To find a crystal with a lattice parameter b of 6.3425 Å, within 0.0200 Å, candidates from a set of 9 crystals of space group Pna2_1 that contain nitrogen are calculated one by one. The calculations use MACE-MPA-0 in MACE 0.3.16.

The search uses the mean atomic mass of each candidate, already known and given in this table.

```
candidate,mean atomic mass (u)
MnSiN2,27.8
ScGaN2,35.7
InAlN2,42.5
MgSiN2,20.1
MgSnN2,42.8
ScAlN2,25.0
GaInN2,53.1
BeSiN2,16.3
MgGeN2,31.2
```

Within crystals of space group Pna2_1 that contain nitrogen, previous results show a link between the two properties: a higher mean atomic mass mostly means a larger lattice parameter b. The next candidate is chosen with this in mind.

1. First, GaInN2 is calculated. Its lattice parameter b is 6.8050 Å.
2. The last result is too high, so a crystal with a lower mean atomic mass is next: ScGaN2, whose mean atomic mass is 35.7 u. It gives 6.7560 Å.
3. To bring the result down, the search picks a crystal with a lower mean atomic mass: MgSiN2 (20.1 u). It gives 6.4874 Å.
4. Too high, so the next choice is BeSiN2, whose mean atomic mass is lower (16.3 u). The result is 5.7934 Å.

The closest result in this search was 6.4874 Å, for MgSiN2. According to the results and the rule used to choose candidates, the wanted crystal would need a mean atomic mass between 16.3 u and 20.1 u. Among the candidates not yet tried, none lies in that range, so the search closes without a match.